### Finding a crystal with the wanted elastic constant C33 among crystals of space group I422

Among 11 crystals of space group I422, I wanted one with an elastic constant C33 of 195 GPa, to within 6 GPa. The elastic constant C33 was calculated with MACE-MPA-0 in MACE for one candidate at a time.

For each candidate, the mean nearest-neighbour distance from earlier calculations is as follows.

| candidate | mean nearest-neighbour distance (Å) |
|---|---|
| LiIn4Cu | 2.85 |
| Co10B4TeC | 2.04 |
| In4NiCu | 2.76 |
| Al4CuRu | 2.55 |
| SrCaO4 | 1.86 |
| Zr4CoAg | 2.80 |
| Al4CuAg | 2.64 |
| Al4CoPt | 2.55 |
| Zr4CoHg | 2.81 |
| Zr4CoCu | 2.73 |
| Zr4CoAu | 2.80 |

For crystals of space group I422, earlier results point to a pattern: a larger mean nearest-neighbour distance usually comes with a lower elastic constant C33. That is what I went by here.

1. The first candidate is SrCaO4, and its elastic constant C33 comes out as 228 GPa.
2. Above the target, so I went to a larger mean nearest-neighbour distance. Co10B4TeC (2.04 Å) gives 370 GPa.
3. The result for Co10B4TeC moved away from the target, against the rule of thumb, so mean nearest-neighbour distance is not all that counts. I continued the search. To bring the value down I chose In4NiCu, with a larger mean nearest-neighbour distance (2.76 Å). It gives 89 GPa.
4. That is too low, so next is a crystal with a smaller mean nearest-neighbour distance: Al4CuRu, with 2.55 Å. It gives 192 GPa.

This is the crystal I was looking for, so the search ends here.